**Finding the biaxial strain in the (001) plane that gives Sc2ZnO4 (spinel) a target mean nearest-neighbour distance**

We look for the biaxial strain in the (001) plane at which Sc2ZnO4 (spinel) has a mean nearest-neighbour distance of 2.0204 Å, within 0.0010 Å, using r2SCAN+D3(BJ) calculations in the unnamed code. Calculations are available only at the following settings: -2, -1, 0, +1 and +2 %.

A first calculation at −1 % yields 2.0294 Å. So far the result is too high. It is known that stretching a crystal usually moves its atoms apart. The search therefore continues with −2 % and obtains 2.0210 Å. With this value inside the tolerance, no further runs are needed.